I wanted the pressure at which YHF (half-Heusler) has a lattice parameter a of 5.34 Å, to within 0.01 Å. To find it, I ran PBE in GPAW. The only settings available for runs are 0, 4, 8 and 12 GPa.

First run: 0 GPa, result 5.41 Å. The result so far is too high. Since pressure usually shortens the lattice parameters, I moved to 4 GPa, which gives 5.34 Å. That is close enough to 5.34 Å, so I ended the search here.